Target: a mean nearest-neighbour distance of 2.7898 Å, within 0.0300 Å. Candidates: 11 crystals that contain tungsten. Method: PBE in Quantum ESPRESSO, one candidate at a time.

The table lists the mean atomic mass of each candidate. These values are already known.

```
candidate         mean atomic mass (u)
W3MoB8 (P3m1)                     61.2
WSe3 (P4/ncc)                    105.2
TiVWN3 (Amm2)                     54.1
WSnO5 (Pmn2_1)                    54.6
Ta2PtW (P4/mmm)                  185.2
NbWMo2 (Heusler)                 117.2
WPb2O5 (Pnma)                     84.8
W6Mo (R-3)                       171.3
AlWN2 (Imm2)                      59.7
Ta2WCN2 (Pm)                      97.6
Ta2NbW3 (Amm2)                   167.7
```

In earlier results for crystals that contain tungsten, the mean atomic mass and the mean nearest-neighbour distance mostly rise together. A higher mean atomic mass points to a larger mean nearest-neighbour distance. This guides the search. The first candidate is WSnO5. Its mean nearest-neighbour distance comes out as 1.8998 Å. Below the target, so we move to a higher mean atomic mass. W6Mo has 171.3 u and gives 2.7510 Å. A straight line through the last two results points to a mean atomic mass of about 176.6 u. So Ta2PtW, with 185.2 u, is next. This gives 2.8056 Å. This crystal is the match. The search took three runs.